The aim is to find the pressure that brings the volume per atom of In3Ag2Au3Pd4 (P-3m1) to 16.6 Å³ within 0.1 Å³. We calculate this with r2SCAN in VASP 6.6.1. We compute this quantity only at 0, 3, 6, 9 and 12 GPa.

The search begins at 9 GPa, which yields 16.3 Å³. With the current value too low, we turn to 6 GPa, because pressure lowers the volume per atom. This run yields 16.6 Å³. The result meets the tolerance, and no further runs are needed.